The aim is to determine the pressure at which the volume per atom of Sr2ZrSnO6 (Amm2) reaches 14.16 Å³ to within 0.04 Å³. The question is addressed through calculations with SevenNet-l3i5 in SevenNet. Runs were possible at 0, 2, 4 and 8 GPa only, and the discussion below is confined to these settings.

At 0 GPa, the initial calculation yields a value of 14.38 Å³.

At 2 GPa, the calculation gives 14.18 Å³. This setting was selected because the preceding value was too high and because pressure lowers the volume per atom. This lies within the tolerance, and the search therefore ends after two runs.